# A crystal with a target ionisation energy from a set of films with (11-20) faces that contain phosphorus

One candidate at a time, PBEsol calculations in VASP 6.6.1 give the ionisation energy of 13 films with (11-20) faces that contain phosphorus, until one reaches 5.72 eV within 0.08 eV. Each candidate's mean nearest-neighbour distance, as obtained in earlier calculations, is given in the table.

```
candidate	crystal structure	film	mean nearest-neighbour distance (Å)
Al3AsP2(11-20)	P3m1	3.9 Å	2.32
Ga3In2As4P(11-20)	R3m	4.1 Å	2.41
ZnSiP2(11-20)	P3m1	7.5 Å	2.22
In5SbP4(11-20)	R3m	6.4 Å	2.56
Al2GaP3(11-20)	P3m1	5.8 Å	2.34
SrIn2P2(11-20)	P6_3/mmc	8.2 Å	2.60
In2PN(11-20)	P3m1	7.6 Å	2.21
GaInAsP(11-20)	P3m1	6.1 Å	2.43
AlGaAsP(11-20)	–	8 Å, As at the surface	2.35
Ga2In3As2P3(11-20)	R3m	4.1 Å	2.41
GaAlP2(11-20)	P3m1	5.8 Å	2.33
RbBa2PCl2(11-20)	P-6m2	4.5 Å	3.04
AlInP2(11-20)	P3m1	4.0 Å	2.35
```

Earlier results for films with (11-20) faces that contain phosphorus show that those with a larger mean nearest-neighbour distance mostly have a lower ionisation energy, which guides the choice.

First, Al2GaP3(11-20) is calculated: 5.60 eV. Too low, so we move to a smaller mean nearest-neighbour distance: GaAlP2(11-20), with 2.33 Å, gives 5.73 eV. With the target of 5.72 eV met within tolerance, this crystal ends the search. In total, two runs were made.